We want the thickness of a film with (10-10) faces that brings the minimum direct gap of GaAs (wurtzite) to 1.9 eV, give or take 0.1 eV. Calculations with PBEsol, run in VASP 6.6.1, are used to find it. Only 3.5, 6.9, 10.4 and 13.9 Å are on offer as run settings.

First run at 6.9 Å: 1.1 eV. Too low so far. A second run at 13.9 Å is needed to see which way to move. Result: 0.8 eV.

Moving that way took us away from the target. At 3.5 Å, on the other side, the result is 1.9 eV. That is within the tolerance of the target, so the search stops here after three runs.